### Finding the pressure that gives HfO2 (P2_1/c) a chosen minimum direct gap

This section looks for the pressure that gives HfO2 (P2_1/c) a minimum direct gap of 4.084 eV, allowing a tolerance of 0.010 eV. The calculations were carried out with PBE in SIESTA. Only a fixed set of settings was available for the calculations, namely 0, 2.5, 5 and 7.5 GPa, so the answer has to be one of these.

I started at 2.5 GPa, which gives 4.030 eV. This is too low, and one run does not show which way to go, so a second run was made at 0 GPa. It gives 4.021 eV. The value moved away from the target, so 7.5 GPa, on the opposite side, was tried next and gives 4.226 eV. The target lies between the results at 2.5 GPa and 7.5 GPa, so the next run was at 5 GPa, between the two. It gives 4.087 eV. This is within the tolerance, so the search ended here. If the runs are interpolated, a value of exactly 4.084 eV would occur at roughly 4.87 GPa.